We want to find the biaxial strain in the (001) plane that brings the volume per atom of Si (Ia-3) to 17.6 Å³, give or take 0.1 Å³, using r2SCAN in VASP. Runs can be done at -2.4, -1.6, -0.8 and 0 %, but not at any setting in between or beyond.

The search begins at 0 %, with a result of 18.3 Å³. The current result is too high. Given that stretching a crystal usually gives it more volume, the setting -1.6 % is the sensible next step, and it yields 17.9 Å³. From a straight line through the two latest results, the target should be reached at about -2.80 %. Running at -2.4 %, the nearest option, gives 17.6 Å³. That falls close enough to 17.6 Å³, and the search is done.